**Determination of the pressure at which Al2Cu (I4/mcm) attains a target Drude plasma energy**

The aim was to find the pressure at which the Drude plasma energy of Al2Cu (I4/mcm) reached 8.769 eV within 0.003 eV. This was determined from PBEsol calculations in VASP 6.6.1. The grid of settings comprised 0, 3, 6 and 9 GPa only.

The search began at 0 GPa, where the value was 8.802 eV. A value that was too high came from the first run, which used an extreme setting. The remaining settings all lay on one side, so 6 GPa was taken next, with a result of 8.760 eV. With the target between the values obtained at 0 GPa and 6 GPa, a run at the intermediate setting 3 GPa was performed, yielding 8.767 eV. The value was within the tolerance, and the search was complete after three runs.